Among 15 crystals of space group P-3m1, we seek a crystal whose Debye temperature equals 169.0 K to within 30.0 K. Candidates are calculated one after the other with PBEsol, using the unnamed plane-wave code. Known values of the mean atomic mass for the candidates are as follows.

```
candidate,mean atomic mass (u)
ScInCu2O4,43.86
PdPtTe4,135.32
Ba3Zr2TiO9,52.42
Zr2VC3,44.90
AlWN2,59.71
MgCdS2,50.21
AlCu2Ag,65.49
Hf2NbCN2,81.65
Zr2TaC2N,66.90
AgAuPd2Sn2,125.85
Ti3C2N,30.27
CuAuGe2,101.44
V3MoC2,45.47
Zr3C2N,51.95
ZrSi2N3,31.57
```

In earlier results for crystals of space group P-3m1, the mean atomic mass and the Debye temperature mostly move in opposite directions, a higher mean atomic mass corresponding to a lower Debye temperature. This trend directs the search. The first candidate is V3MoC2, whose Debye temperature comes out as 673.1 K. Since the value is too high, the search moves to a higher mean atomic mass and takes CuAuGe2 (101.44 u), which yields 225.9 K. The value lies above the target. Choosing a higher mean atomic mass, the next candidate is AgAuPd2Sn2 at 125.85 u, giving 189.1 K. The crystal thus meets the target of 169.0 K, and no further candidate is examined.